To find the pressure at which the entropy at 298 K of Al (fcc) comes to 26.1 J/(K·mol of atoms) (within 0.2 J/(K·mol of atoms)), I ran PBE calculations in VASP. Keep in mind that calculations could only be done for 0, 2.5, 5 and 10 GPa.

Starting at 0 GPa, the result is 27.5 J/(K·mol of atoms). With the first run at the end of the range already too high, the search could only move one way. Running 5 GPa gave 24.9 J/(K·mol of atoms). The last two results, joined by a straight line, hit the target at roughly 2.7 GPa. So next is 2.5 GPa, giving 26.1 J/(K·mol of atoms). That matches 26.1 J/(K·mol of atoms) within tolerance, so the search is done.

The full list of runs, kept in the order they were carried out, is below.

```
pressure (GPa)  entropy at 298 K (J/(K·mol of atoms))
0                                                27.5
5                                                24.9
2.5                                              26.1
```